Effective electron mass across crystals of four elements and the search for a target value

Among 13 crystals of four elements, I looked for one with an effective electron mass of 0.8 mₑ to within 0.1 mₑ. The calculations were done with r2SCAN in VASP, one candidate at a time. We already have the band gap of each candidate from earlier calculations. I have listed them here:

```
candidate    structure  band gap (eV)
Li8Se3SO16          P1           5.08
LaScSi2O7           C2           5.22
AlIn3BP5            Cm           0.68
BaSrZr2O6         Cmcm           3.94
CsHgAs3O6           R3           1.90
Al2Ga2Sb3P        Cmm2           0.48
Cs2YAgI6        P4/mmm           0.44
Ge2SnS2O4           P1           2.23
Al3Ga3Sb5As       P3m1           0.37
Mg3Hg3SeS5        P3m1           0.49
In6Te2SeS12       I4/m           1.81
AlAuSeS             Cc           1.88
AlAgTeS             P1           1.53
```

The choice was guided by earlier results for crystals of four elements, where those with a larger band gap mostly had a larger effective electron mass.

1. The first candidate was Al3Ga3Sb5As, with an effective electron mass of 0.1 mₑ.
2. The value is too low, so the next choice was Ge2SnS2O4, whose band gap is larger at 2.23 eV. It came out at 0.4 mₑ.
3. A linear estimate from the last two results points to a band gap of about 4.71 eV. I took Li8Se3SO16, the nearest of those left with 5.08 eV, and got 0.8 mₑ.

That matches the target of 0.8 mₑ within the tolerance, so this is the crystal I was looking for. It took three runs to find it.